Among 10 crystals with the rock-salt structure, the aim was to find one with a lattice parameter a of 5.13 Å within 0.05 Å. The lattice parameter a was calculated for one candidate at a time with PBE in VASP.

The following table gives the mean atomic mass of each candidate, which was available beforehand.

| candidate | mean atomic mass (u) |
|---|---|
| YW | 136.37 |
| GaMo | 82.84 |
| WGe | 128.24 |
| WSi | 105.96 |
| WSn | 151.28 |
| YSb | 105.33 |
| InTe | 121.21 |
| AlRu | 64.03 |
| CaO | 28.04 |
| PtIr | 193.65 |

Among crystals with the rock-salt structure, earlier results showed that the lattice parameter a was mostly larger where the mean atomic mass was higher, and candidates were chosen accordingly.

A first calculation for InTe yielded a lattice parameter a of 6.29 Å. The result was too high, so a crystal with a lower mean atomic mass was chosen next: CaO, with a mean atomic mass of 28.04 u. It gave 4.84 Å. A linear estimate from the two most recent results put the target near a mean atomic mass of 46.67 u. The closest remaining candidate was AlRu, with 64.03 u, which yielded 4.98 Å. The straight line through the previous two results reached the target at a mean atomic mass of about 102.59 u. Among those left, YSb was nearest, at 105.33 u, and its result was 6.21 Å. From the last two results, a straight line indicated a mean atomic mass of about 69.07 u. Of the crystals not yet calculated, GaMo (82.84 u) was closest and gave 5.13 Å. This crystal was therefore the one sought, and the search ended.